### The lattice parameter a of GaSe (single layer) and the share of Se replaced by S that delivers it

We set out to find which share of Se replaced by S gives GaSe (single layer) a lattice parameter a of 3.7655 Å, within 0.0090 Å, by calculating with SevenNet-l3i5+D3(BJ) in SevenNet. Only certain settings are open to the calculations here, namely 0, 25, 50, 75 and 100 %.

A first calculation at 100 % comes out at 3.5933 Å. The search began at an extreme setting, and the result came out too low. That leaves settings on one side only. Trying 75 % next gives 3.6362 Å. The change was in the right direction, though too small. Pushing on to 50 % gives 3.6776 Å.

The direction was right but the step too short, so the next run goes further, to 25 %, and yields 3.7256 Å. If the last two results are joined by a straight line, the target lies at about 4 %. The nearest setting available, 0 %, gives 3.7702 Å. That lies within the tolerance, and no further runs are needed.

The table below lists every calculation described above, in the order in which it was carried out.

| share replaced (%) | a (Å) |
|---|---|
| 100 | 3.5933 |
| 75 | 3.6362 |
| 50 | 3.6776 |
| 25 | 3.7256 |
| 0 | 3.7702 |